We look for the biaxial strain in the (100) plane at which KMgAs (P4/nmm) has a band gap of 1.18 eV. A result within 0.02 eV of this counts as a match. All runs use PBE in VASP. We cannot choose any setting we like here. The only ones we can run are -3, -1.5, 0, +1.5 and +3 %.

As a starting point we choose 0 %, and the calculation gives 1.12 eV.

So far the value is too low. To learn which way to move, we need a second point, and we take it at −1.5 %. The result is 1.18 eV.

This is close enough to the target of 1.18 eV, so the search ends after two runs.